Which strain along [010] under uniaxial stress gives TiMoTe4 (C2/m) the wanted mean nearest-neighbour distance

At which strain along [010] under uniaxial stress does the mean nearest-neighbour distance of TiMoTe4 (C2/m) reach 2.749 Å, within 0.001 Å? rev-vdW-DF2 calculations in VASP answer this. Calculations are available only at -2, -1, 0, +1 and +2 %.

Starting at 0 %, the value is 2.744 Å.

The value so far is too low. Since stretching a crystal usually moves its atoms apart, the next run uses +1 %, which gives 2.749 Å.

The result lies close enough to 2.749 Å, within the tolerance, and the search is complete.